Our goal is a shortest interatomic distance of 2.68 Å for InPd2 (Pnma), within 0.01 Å, and the setting we can change is the biaxial strain in the plane normal to [001]. We find it by running PBEsol calculations in the unnamed plane-wave code. It helps to know from the start that runs are possible only at 0, +1.39, +2.64 and +3.39 % and at no setting in between.

As a starting point we choose 0 %, and the calculation gives 2.70 Å. A value that is too high at an extreme setting narrows the search a good deal: only the settings on one side are left. Following this, we move on to +1.39 %. The calculation gives 2.68 Å. This is within the tolerance, so we stop. In total the search needed two runs.